Among 14 crystals that contain germanium, one with an effective hole mass of 3.3 mₑ (within 0.1 mₑ) is sought. Candidates are calculated one after the other with PBEsol in VASP. The following table lists the previously calculated minimum direct gap of each candidate.

| candidate | minimum direct gap (eV) |
|---|---|
| Ge3Sn3N8 (C2) | 0.67 |
| ZnGeN2 (R-3m) | 1.02 |
| GeSnO4 (P312) | 2.51 |
| ZrGe2S2O4 (P1) | 2.44 |
| Zr2HfGeO8 (R-3m) | 2.27 |
| ZrPdGe (half-Heusler) | 1.22 |
| Si2GeSnO8 (Pm) | 2.28 |
| Si4GePbN8 (F-43m) | 1.95 |
| Ge4PbTe2Se3 (R3m) | 0.31 |
| MgCdGePbO6 (R3) | 0.66 |
| GeSnO4 (P-42_1m) | 0.95 |
| Au2GeO2 (C2/c) | 0.91 |
| Ti2GeSnO8 (Pmmm) | 1.35 |
| ZnCu2GeS4 (I-4) | 0.65 |

For crystals that contain germanium, earlier results show that a larger minimum direct gap mostly goes with a larger effective hole mass. This was used to guide the choice.

The search begins with MgCdGePbO6. Its effective hole mass comes out as 1.8 mₑ.

As the result is below the target, Si4GePbN8 was chosen next for its larger minimum direct gap (1.95 eV). This gives 0.8 mₑ.

Against expectation from minimum direct gap, the result for Si4GePbN8 is further off. Thus minimum direct gap is not all that counts, and the search proceeds. As the result is below the target, GeSnO4 (P312) was chosen next for its larger minimum direct gap (2.51 eV). This gives 3.3 mₑ.

This is therefore the crystal that was being looked for, with the target of 3.3 mₑ met within tolerance.